For MgNiSb (half-Heusler), the share of Ni replaced by Ag is sought at which the Young's modulus equals 91 GPa, within 4 GPa. Calculations with PET-OMAD-S, carried out in UPET, provide the answer. Calculations can be performed only at the following settings: 0, 25, 50, 75 and 100 %.

The initial run is made at 25 %. It gives 103 GPa. This is too high. Since a single run does not show in which direction to proceed, a second run is made at 50 %. It gives 90 GPa. The deviation from the target is within the tolerance, and the search ends here. If one interpolates between the runs, the setting for exactly 91 GPa is about 48.1 %.